**Search among crystals of space group R3 that contain oxygen for a target minimum direct gap**

Starting from 9 crystals of space group R3 that contain oxygen, candidates were calculated one by one with LDA in GPAW 26.7.0 to find one with a minimum direct gap of 4.245 eV, within 0.100 eV. The structures used here had first been relaxed with r2SCAN. The mean atomic mass was available for all candidates before the search and is shown in the following table.

```
candidate,mean atomic mass (u)
Lu3GaO6,69.06
LaYScAlO6,39.57
ScInBi2O6,67.37
Zn2GeSnO6,41.81
CsZnAs3O6,47.19
CsHgAs3O6,59.48
LaLuScAlO6,48.18
YAl3O6,26.58
Sc3GaO6,30.06
```

The choice of the next candidate was guided by earlier results for crystals of space group R3 that contain oxygen: in these, a higher mean atomic mass was mostly found together with a smaller minimum direct gap.

The first candidate was Lu3GaO6, with a minimum direct gap of 3.693 eV. This was too low, so a crystal with a lower mean atomic mass came next: CsHgAs3O6, with a mean atomic mass of 59.48 u. It gave 1.820 eV. The result for CsHgAs3O6 moved away from the target, against the rule of thumb, so the mean atomic mass was not all that mattered. The search continued. To raise the value, a lower mean atomic mass was needed. Sc3GaO6, with a mean atomic mass of 30.06 u, came next and gave 4.271 eV. This crystal met the target of 4.245 eV and was therefore the one sought.